### Searching crystals of space group P4/mmm that contain oxygen for a wanted value of density of states near the Fermi level

The target was a density of states near the Fermi level of 0.229 states/eV per atom, with a tolerance of 0.009 states/eV per atom, and the candidates were 11 crystals of space group P4/mmm that contain oxygen. Each run used WC in GPAW 26.7.0 and covered a single candidate. All crystal structures had been relaxed beforehand with r2SCAN.

We already had the mean atomic mass for all candidates, as shown in the table.

```
candidate  mean atomic mass (u)
La2AlBiO6                 60.98
La2AlFeO6                 45.66
NaLaPb2O6                 67.23
Sr2TaRuO6                 55.33
SrYFe2O5                  40.91
Ba2TiNbO6                 51.14
SrCaRu2O6                 42.58
Hf2AlInO6                 59.48
NbFePb2O6                 65.91
Ba2NbFeO6                 51.94
SrLuFe2O5                 50.47
```

Earlier data on crystals of space group P4/mmm that contain oxygen showed a higher mean atomic mass mostly paired with a lower density of states near the Fermi level. The next candidate was chosen with this in mind.

Starting with SrCaRu2O6, we found a density of states near the Fermi level of 0.503 states/eV per atom. The last value exceeded the target, so La2AlBiO6, with its higher mean atomic mass of 60.98 u, was calculated next, giving 0.228 states/eV per atom. This crystal fell within the tolerance, so the search was complete after two runs.